At which strain along [001] under uniaxial stress does the uniaxial stress of SrSnO3 (cubic perovskite) reach -4.61 GPa, within 0.70 GPa? Calculations with PET-MAD-S 1.6+D3(BJ) in UPET 0.3.1 answer this. The runs are limited to -2, -1, +1 and +2 %.

The first run, at +1 %, gives 2.86 GPa. So far the result is too high. Since more stretching needs more tensile stress, the next run uses -1 %. The result is -3.15 GPa. The value moved toward the target but did not reach it. A run further on, at -2 %, gives -6.59 GPa. Neither -2 % nor -1 % gives a result within the tolerance. Their results lie on either side of -4.61 GPa. Of the two, -1 % comes closer, with -3.15 GPa. A straight line through both results meets the target at about -1.4 %.